Runs with PBE in VASP determine at which pressure the minimum optical phonon frequency of Mg2TiSiO6 (R3) comes to 246.80 cm⁻¹, within 1.00 cm⁻¹. The available settings are limited to 0, 3, 6 and 9 GPa.

A first run at 0 GPa yields 230.49 cm⁻¹. Because the first run, at the end of the range, already came out too low, the search moves to the remaining side and continues with 3 GPa: 238.29 cm⁻¹.

Taking the last two runs as a straight line, the target falls at about 6.3 GPa. The closest setting available, 6 GPa, yields 244.83 cm⁻¹. The change was in the right direction but insufficient, so 9 GPa is next: 250.24 cm⁻¹. No available setting gives 246.80 cm⁻¹ within the tolerance. It falls between the results for 6 GPa and 9 GPa, and the closer of these is 6 GPa, with 244.83 cm⁻¹. Linear interpolation suggests about 7.1 GPa.